In this exercise I search 11 films with (110) faces for an electron affinity of 0.8 eV, within 0.1 eV, calculating one candidate at a time with PBEsol in GPAW. For the structures themselves I relied on a prior relaxation with PBE. Before starting, I list the band gap of the candidates, which earlier calculations have already provided.

| candidate | crystal structure | film | band gap (eV) |
|---|---|---|---|
| MgSe(110) | rock salt | 9.7 Å | 0.59 |
| InAs(110) | zinc blende | 8.7 Å | 0.76 |
| Al5Sb2As3(110) | – | 10 Å, Sb at the surface | 0.23 |
| In2SbP(110) | – | 9 Å, P at the surface | 0.44 |
| GaN(110) | zinc blende | 6.4 Å | 1.56 |
| LiCuO(110) | I4/mmm | 18.1 Å | 1.53 |
| CdSiAs2(110) | I-42d | 6.3 Å | 0.45 |
| SiSn(110) | zinc blende | 4.3 Å, H-capped | 1.85 |
| CaHF(110) | half-Heusler | 7.7 Å | 4.17 |
| InSb(110) | – | 9 Å, Sb at the surface | 0.69 |
| BaCl2(110) | fluorite | 15.5 Å | 4.76 |

Among films with (110) faces, earlier results show that a larger band gap mostly comes with a smaller electron affinity. So I use the band gap to decide which candidate to try.

1. Starting with SiSn(110), I find 3.1 eV.
2. The result is above the target. I therefore choose CaHF(110), with a larger band gap of 4.17 eV, and get 0.8 eV.

With this result I have found the crystal I was looking for.